Dependence of the minimum direct gap of AlGaO3 (Cm) on biaxial strain in the (001) plane

The target is a minimum direct gap of 3.031 eV for AlGaO3 (Cm), within 0.010 eV. The corresponding biaxial strain in the (001) plane is located by a sequence of PBE calculations in VASP. Runs can be performed at -0.5, 0, +0.5 and +1 % and at no other settings.

A first calculation at 0 % gives 3.106 eV.

As the result is too high and its dependence on the setting is not yet known, a second run follows at +1 %, which yields 2.959 eV.

From a linear estimate based on the last two runs, the target lies at about +0.51 %. The next run is therefore made at +0.5 %, the nearest available setting, and gives 3.035 eV.

This value meets the target of 3.031 eV within the tolerance, and no further run is needed.